Searching films with (11-20) faces that contain phosphorus for a wanted electron affinity

The task: find, among 8 films with (11-20) faces that contain phosphorus, one with an electron affinity of 3.82 eV, to within 0.03 eV. Each candidate is calculated separately with r2SCAN+D3(BJ) in GPAW. The atomic positions and cells were first relaxed with PBEsol.

Each candidate's band gap has been calculated before. The values are listed below.

| candidate | crystal structure | film | band gap (eV) |
|---|---|---|---|
| Al2GaAs2P(11-20) | P3m1 | 7.9 Å | 1.4 |
| AlInP2(11-20) | R3m | 8.0 Å | 1.7 |
| In2AsP(11-20) | P3m1 | 8.4 Å | 1.7 |
| Al3AsP2(11-20) | P3m1 | 9.8 Å | 1.2 |
| AlP(11-20) | wurtzite | 9.7 Å | 2.2 |
| Ga3As2P(11-20) | P3m1 | 7.9 Å | 1.3 |
| BeSiP2(11-20) | R3m | 10.8 Å | 0.4 |
| GaAlP2(11-20) | R3m | 7.7 Å | 1.6 |

Earlier results for films with (11-20) faces that contain phosphorus show that a larger band gap mostly goes with a smaller electron affinity. This guides the choice. For AlInP2(11-20), the first candidate, the electron affinity is 4.06 eV. Above the target. Next candidate: AlP(11-20), with a larger band gap of 2.2 eV. Result: 3.84 eV. So the search ends with this crystal, close enough to 3.82 eV.